Which of the crystals that contain lanthanum has the wanted formation energy

Which of 11 crystals that contain lanthanum has a formation energy of −0.674 eV/atom, within 0.100 eV/atom? The formation energy is calculated for one candidate at a time. The calculations use PBE in the unnamed code.

The mean atomic mass is already available for all candidates. The table gives it.

| candidate | structure | mean atomic mass (u) |
|---|---|---|
| La2AlFeO6 | R-3 | 45.7 |
| LaY3Al4O12 | Im-3m | 35.3 |
| LaYV2O6 | P4/mmm | 42.6 |
| LaGa2Ni | Cmmm | 84.3 |
| LaSc3N4 | Cmmm | 41.2 |
| LaYAl2O6 | Imm2 | 37.8 |
| Ba3LaRu2O9 | P6_3/mmc | 59.8 |
| LaRu3Si2 | P6/mmm | 83.0 |
| La2ZrCoO6 | Fm-3m | 52.4 |
| KLaZrSnO6 | I4/mmm | 48.4 |
| La2MgInAg4 | P4/mmm | 106.1 |

Earlier results cover crystals that contain lanthanum. In them, the formation energy is mostly higher where the mean atomic mass is higher. This helps decide which candidate to try. First comes La2MgInAg4. Its result is −0.323 eV/atom. The result is above the target. A crystal with a lower mean atomic mass is needed. LaRu3Si2 has a mean atomic mass of 83.0 u, and it gives −0.632 eV/atom. This crystal meets the target of −0.674 eV/atom. The search is complete.